Matching a wanted density among crystals that contain tin

This section looks for one among 17 crystals that contain tin with a density of 4.47 g/cm³, within 0.30 g/cm³. Candidates are calculated one at a time with PET-MAD-S 1.6 in UPET.

The table lists each candidate with its mean atomic mass, which is already known.

```
candidate,mean atomic mass (u)
Cu6GeSn (Pmm2),71.6
AuPd2Sn2 (P3m1),129.4
Ba2Sn2N3F3 (Cm),61.1
Ge2Sn3 (R-3m),100.3
Y2AlGe2Sn (C2/m),78.1
CuAu2Sn (P2_1/m),144.0
Si6SnPb9 (P3m1),134.5
SrSnSe2 (R-3m),91.1
K2Sn2SbP (P3m1),78.1
RbSnAs (P6_3mc),93.0
In2Ag7Au5Sn2 (I-42m),137.9
SiGeSn (Cm),73.1
GeSn (Pmm2),95.7
Sc2CuSn (F-43m),68.0
Sn5Te3S2 (I4/mmm),104.0
Ge7SnPb4 (P3m1),121.3
Sn2Pb (P2),148.2
```

Among crystals that contain tin, the mean atomic mass and the density mostly rise together. So a higher mean atomic mass points to a higher density. This guides the next choice.

The first calculation is for Ge7SnPb4. Its density is 6.68 g/cm³.

The result is too high. The next candidate is GeSn, with a lower mean atomic mass of 95.7 u. It gives 5.46 g/cm³.

A straight line through the last two results puts the target at a mean atomic mass of about 74.9 u. Of the candidates left, SiGeSn comes nearest, at 73.1 u. It gives 4.76 g/cm³.

The search ends with SiGeSn. Its value, 4.76 g/cm³, lies within the tolerance. It took three runs.